### Finding the strain along [001] under uniaxial stress that gives Ti2WSnS8 (C2/m) the density we want

Suppose we want the density of Ti2WSnS8 (C2/m) to be 4.446 g/cm³, give or take 0.007 g/cm³. What strain along [001] under uniaxial stress is needed? Calculations with PET-MAD-S 1.6, using UPET, will tell us. We are limited to a fixed set of settings here, namely -2, -1, 0, +1 and +2 %, so no other values can be chosen.

At 0 %, the first run comes out at 4.421 g/cm³. At the moment the value is too low. It helps to recall that stretching a crystal usually lowers its density. Following this, we choose -2 %, and the result is 4.466 g/cm³. If we draw a straight line through the last two results, it meets the target at roughly -1.1 %. We therefore run at -1 %, the closest available setting, and get 4.442 g/cm³. The result is close enough to the target value of 4.446 g/cm³, so no further runs are needed.